We look for the thickness of a film with (11-20) faces at which CdS (wurtzite) has a band gap of 1.85 eV, within 0.03 eV, using PBE+D3 calculations in PySCF. Each crystal structure had been relaxed with PBEsol beforehand. Calculations are available only at the following settings: 4.1, 6.2, 8.3 and 10.3 Å.

We start at 4.1 Å and obtain 2.50 eV. Starting at an extreme setting gave a value above the target. The remaining candidates therefore all lie on one side, and 8.3 Å is tried next. The result is 1.98 eV.

Continuing in the same direction, the run at 10.3 Å yields 1.83 eV. With this value inside the tolerance, no further runs are needed.